Which strain along [110] under uniaxial stress brings PbTiO3 (P4mm) to the target density?

The aim is to find the strain along [110] under uniaxial stress at which PbTiO3 (P4mm) reaches a density of 7.86 g/cm³, to within 0.01 g/cm³. We use PET-OMat-S+D3(BJ) calculations, run in UPET. The workflow supports runs at -1.6, -0.8, 0, +0.8 and +1.6 % and at no other settings.

The starting point is 0 %, with a result of 7.81 g/cm³. That is too low, and one run does not tell us which way to go, so we try a second run at -0.8 %. It gives 7.74 g/cm³. A linear estimate based on the last two runs gives about +0.57 %. The closest available choice is +0.8 %, which yields 7.84 g/cm³. We are getting closer but have not reached the target yet, so we continue to +1.6 %, which gives 7.86 g/cm³. This meets the target of 7.86 g/cm³ within the tolerance, so no further runs are needed.